Calculations with PBE in CP2K are used to answer one question: at which strain along the line at right angles to a shortest lattice vector under uniaxial stress does WMoSe4 (single layer) reach a minimum direct gap of 1.387 eV, within 0.004 eV? The available settings are limited to 0, +0.75, +1.5 and +2.25 %. Other settings cannot be computed.

A first calculation at 0 % gives 1.470 eV. The first setting tried was the outermost one available. The value it produced was too high. Only one direction is left open. The next run uses +1.5 % and returns 1.412 eV.

Following the straight line through the last two runs leads to about +2.15 %. So the next run is at +2.25 %, which yields 1.386 eV. The run at +2.25 % gives 1.386 eV, which is close enough to 1.387 eV. The search ends after three runs.